Using LDA in FLEUR MaX-R8.1, I vary the biaxial strain in the (0001) plane until the band gap of WS2 (P6_3/mmc) is 0.605 eV to within 0.020 eV. All geometries come from an earlier relaxation with PBE+D3(BJ). For this, I am restricted to runs at 0, +1.5, +3 and +4.5 %.

First setting tried: +4.5 %. Result: 0.362 eV. My starting point was already at the end of the range, and the result there was too low. That leaves only one direction to go, so the next run was +1.5 %, which gave 0.791 eV. A straight line through the last two runs reaches the target at about +2.8 %. The nearest setting available is +3 %, which gives 0.605 eV. This is within tolerance, so the search ends after three runs.